Target: a mean nearest-neighbour distance of 2.661 Å for ZnCd3Te4 (P-43m), to within 0.001 Å. Variable: strain along [110] under uniaxial stress. Calculations: LDA, the unnamed code. Calculations are available only at -3.6, -2.4, -1.2 and 0 %.

At 0 %, the calculation yields 2.674 Å.
The result is too high. The next setting, -2.4 %, was taken on the side indicated by the fact that stretching a crystal usually moves its atoms apart. It gave 2.665 Å.
A straight line through the last two runs reaches the target at about -3.5 %. The nearest available setting is -3.6 %, which gives 2.661 Å.
This satisfies the tolerance for the target value 2.661 Å, and the search ends after three runs.